Screening crystals that contain selenium for a target band gap

The question here is which of 12 crystals that contain selenium has a band gap of 1.97 eV, within 0.03 eV. The band gap is calculated for one candidate at a time with PBE0@PBE in GPAW 26.7.0. Structural relaxation was carried out earlier with PBE+D3(BJ), and the relaxed structures served as input for these calculations. Already known for every candidate, the mean atomic mass is given in the following table.

| candidate | mean atomic mass (u) |
|---|---|
| MoTeSe (P3m1) | 101 |
| WMoSe2S2 (Pm) | 84 |
| Al4TeSe2S (P3) | 53 |
| W2Se3S (P2/m) | 106 |
| SnSeS (P6_3mc) | 77 |
| ZrHfSnSe6 (P3m1) | 96 |
| ZrHf2Se6 (C2/m) | 102 |
| MoSeS (R3m) | 69 |
| Ga3TeSe2 (Cm) | 82 |
| Ga4SeS3 (P3m1) | 57 |
| Ga7InSe7S (P3m1) | 74 |
| W3MoTe4Se4 (Pmm2) | 123 |

Since, among crystals that contain selenium, the band gap has mostly been smaller where the mean atomic mass is higher, the workflow takes this into account when choosing the next candidate.

For Al4TeSe2S, the first crystal calculated, the band gap is 2.44 eV.

This is too high, so the next candidate should have a higher mean atomic mass. The choice is Ga3TeSe2, whose mean atomic mass is 82 u, and it gives 1.81 eV.

A linear estimate based on the last two results points to a mean atomic mass of about 75 u, so Ga7InSe7S, whose mean atomic mass of 74 u is nearest among those left, is calculated next. It gives 2.11 eV.

The linear estimate from the last two results is a mean atomic mass of about 78 u. Among those left, SnSeS lies closest (77 u) and gives 1.98 eV.

This crystal satisfies the target within the tolerance, which ends the search after four runs.